For CoRh (R-3m), the pressure giving a mean nearest-neighbour distance of 2.5428 Å (within 0.0020 Å) is determined by PBEsol calculations in GPAW. Results can be obtained for 0, 4, 8 and 12 GPa, but not for intermediate or other settings.

A first run at 0 GPa gives 2.5754 Å. The value so far is too high. Since pressure usually brings the atoms closer together, the next setting is 4 GPa, which gives 2.5596 Å. A straight line through the two latest results meets the target near 8.3 GPa, so 8 GPa is run next. It gives 2.5441 Å. The result meets the target of 2.5428 Å within tolerance, so the search stops here, after three runs.